We ask what biaxial strain in the (001) plane brings the density of NaVS2 (C2/m) to 3.25 g/cm³, allowing a deviation of 0.01 g/cm³. The answer is sought through calculations with PBEsol in VASP 6.6.1. Only the settings 0, +1.5, +3 and +4.5 % are open to calculation, which means that the value in question has to be located within this fixed set.

The first run, at 0 %, gives 3.37 g/cm³. It is known that stretching a crystal usually lowers its density. With the current value too high, this fixes the side on which the search must continue, and the run with +1.5 % returned 3.31 g/cm³. Taking the last two results as lying on a straight line gives an estimate of about +3.0 % for the target. The closest setting available is +3 %, where the calculation gives 3.25 g/cm³. The value is within the tolerance, so the search stops at this point.